### Adjusting biaxial strain in the (0001) plane to reach a chosen volume per atom in CuAu2 (P-3m1)

Target: a volume per atom of 16.392 Å³ for CuAu2 (P-3m1), within 0.020 Å³. To get there, the biaxial strain in the (0001) plane is changed and each run is calculated in Quantum ESPRESSO with PBE. We can set up runs at -0.75, 0, +0.75 and +1.5 % and at no other setting.

At 0 % the result is 16.183 Å³. So far the value is too low. Known from physics: stretching a crystal usually gives it more volume. Next run uses +1.5 % and gives 16.402 Å³. Close enough to 16.392 Å³. Stopped after two runs.